Calculations with PW91 in SIESTA 5.4.2 are run on 10 crystals that contain magnesium in turn. The aim is an effective electron mass of 0.250 mₑ. The tolerance is 0.006 mₑ.

The following table lists the band gap of each candidate. These values come from earlier calculations.

| candidate | band gap (eV) |
|---|---|
| MgZn2O3 (P6_3mc) | 1.49 |
| MgS (P6_3mc) | 3.31 |
| Mg2AsI (P3m1) | 1.51 |
| Mg3TeSeS (P3m1) | 1.48 |
| Mg3CdS4 (Amm2) | 2.49 |
| Mg3CdO4 (Cm) | 1.78 |
| MgO (wurtzite) | 3.15 |
| MgZn3Cd2O6 (Cm) | 0.68 |
| Mg2HgSeS2 (Imm2) | 1.32 |
| Mg3Hg2SeS4 (R3m) | 0.52 |

Among crystals that contain magnesium, a larger band gap mostly goes with a larger effective electron mass. The search uses this to choose the next candidate. The search begins with MgZn3Cd2O6, which gives an effective electron mass of 0.138 mₑ. Since the value is too low, the next crystal needs a larger band gap. Mg3CdS4 has a band gap of 2.49 eV. Its calculated value is 0.245 mₑ. The target of 0.250 mₑ is met by this crystal. The search stops after two runs.